The aim is to find the biaxial strain in the (0001) plane at which Mo2Se3S (P3m1) has a density of 6.99 g/cm³ (tolerance 0.02 g/cm³). Calculations were run with LDA in GPAW 26.7.0. The available settings are limited to -1.5, -0.75, 0, +0.75 and +1.5 %.

Starting at +0.75 %, the value obtained is 6.74 g/cm³. It is known that stretching a crystal usually lowers its density. As the value at this point was too low, −0.75 % was chosen next and returned 6.90 g/cm³. A straight line through the last two runs reaches the target at about −1.59 %. The nearest available setting is −1.5 %, which gives 6.98 g/cm³. That lies close enough to 6.99 g/cm³, and the search stops after three runs.

For reference, the runs are summarised below in the order in which they were performed.

| strain (%) | density (g/cm³) |
|---|---|
| 0.75 | 6.74 |
| −0.75 | 6.90 |
| −1.5 | 6.98 |